The task is to find the share of Se replaced by N at which ScSe (rock salt) has a bulk modulus of 86.5 GPa, allowing a deviation of 6.0 GPa. To do so, we perform calculations with PBE in VASP 6.6.1. The available settings are limited to 0, 25, 75 and 100 %, and the answer must be sought among these.

We begin at 25 % and obtain 96.8 GPa. The value is above the target, but one run alone does not show which way to move. A second run at 0 % yields 82.4 GPa. The result meets the target of 86.5 GPa within the tolerance, and no further runs are needed. Interpolating between the calculated points, we expect exactly 86.5 GPa at about 7.1 %.